To find a crystal with a minimum direct gap of 5.3 eV (within 0.2 eV) among 14 crystals that contain nitrogen, I ran r2SCAN calculations in VASP 6.6.1, one candidate after another. I should mention that the crystal structures were relaxed beforehand with LDA, not with the method used here. The table below lists each candidate together with its mean atomic mass, known beforehand.

| candidate | mean atomic mass (u) |
|---|---|
| Nb3Al3N8 (P-6) | 34 |
| Sc2AlIn3N6 (P31m) | 45 |
| LiSi2N3 (Cmc2_1) | 18 |
| YSc5N6 (P-3m1) | 33 |
| Mg2SiGeN4 (Pc) | 26 |
| InAlN2 (R-3m) | 42 |
| YScIn2N4 (P2/m) | 52 |
| MgSiN2 (Pna2_1) | 20 |
| YGaBiN3 (P3m1) | 68 |
| Sc2AlIn3N6 (C2/m) | 45 |
| YSc3InN5 (Cm) | 41 |
| Y2Sc2InN5 (C2/m) | 45 |
| AlB5N6 (Cm) | 14 |
| SiGe5N8 (I-4) | 36 |

Within crystals that contain nitrogen, earlier results point to a smaller minimum direct gap for those with a higher mean atomic mass in most cases, so I used that as a guide.

1. The first candidate was YScIn2N4, with a minimum direct gap of 2.7 eV.
2. Too low, so I moved to a crystal with a lower mean atomic mass, namely YSc5N6 (33 u), which gave 1.1 eV.
3. So YSc5N6 broke the rule of thumb by moving away from the target, and the mean atomic mass isn't all that matters. The search carries on from here. Being below the target, this pointed towards a lower mean atomic mass, so I took AlB5N6 next, with a mean atomic mass of 14 u, and got 6.2 eV.
4. Going by a straight line through the last two results, the target should lie at a mean atomic mass near 17 u. I chose LiSi2N3 (18 u), the closest of those not yet tried, and got 6.3 eV.
5. The result for LiSi2N3 moved away from the target, against the rule of thumb, so the mean atomic mass is clearly not all that counts. Being above the target, this pointed towards a higher mean atomic mass, so I took Mg2SiGeN4 next, with a mean atomic mass of 26 u, and got 4.5 eV.
6. A linear estimate from the last two points suggests a mean atomic mass of roughly 22 u. The closest remaining candidate is MgSiN2 at 20 u, which gave 5.4 eV.

This crystal fits the target, so no further candidates needed checking.